Matching a target band gap within a set of crystals of three elements

Here we search among 10 crystals of three elements for a crystal with a band gap of 3.27 eV, give or take 0.10 eV. Each candidate is calculated separately with PBEsol in VASP.

The table below lists the volume per atom of all candidates, taken from calculations done earlier.

| candidate | structure | volume per atom (Å³) |
|---|---|---|
| Mg2NCl | R-3m | 13.84 |
| Zn3In2Au3 | P1 | 18.03 |
| Ga8Sb5As3 | R3m | 26.32 |
| Al5Ga3N8 | Cm | 10.79 |
| ZrAgAu | I4mm | 18.25 |
| Tl2SnS4 | C2/m | 23.91 |
| MgIn2N2 | R-3m | 14.43 |
| Ga2SbN | P3m1 | 18.53 |
| LaAgS2 | Cc | 25.02 |
| ScAl3N4 | P-43m | 11.38 |

Earlier work on crystals of three elements shows a trend that helps here, since a larger volume per atom tends to come with a smaller band gap. Following this trend, we can pick the next candidate more sensibly.

A first calculation for Zn3In2Au3 gives 0.00 eV.

Since the result is too low, the next candidate should have a smaller volume per atom. Al5Ga3N8, at 10.79 Å³, gives 3.21 eV.

With this result we have found the crystal we were after, and no further calculations are needed. In total, the search for 3.27 eV took two runs.